**Volume per atom of Ni3AgSn2Sb (Cm) as a function of pressure**

Goal: the pressure where Ni3AgSn2Sb (Cm)'s volume per atom comes to 16.2 Å³, within 0.1 Å³. Calculations are done with r2SCAN in VASP 6.6.1. The available settings are 0, 4, 8, 12 and 16 GPa, and no others.

The calculation at 0 GPa comes first. It gives 17.3 Å³. The value so far is too high. We know that pressure lowers the volume per atom. So the next setting is 8 GPa. It gives 16.2 Å³. This is within the tolerance of the target value. We stop here after two runs.